At which strain along the line at right angles to a shortest lattice vector under uniaxial stress does the electron affinity of AlCuTe2 (single layer) come to 4.217 eV? The answer is found by calculations with optB88-vdW in CP2K. A deviation of up to 0.030 eV is accepted. Runs are possible only at the following settings: 0, +1.5, +3 and +6 %.

The starting setting is 0 %. The calculated value there is 3.619 eV. An extreme setting was used first. Its result is too low. This leaves the settings on one side only. The workflow selects +3 % from them and obtains 3.918 eV. The linear estimate through the two latest points is +6.0 %. Rounded to an available setting, this is +6 %. The calculation there gives 4.225 eV. The target of 4.217 eV is reached within the tolerance. The search stops after three runs.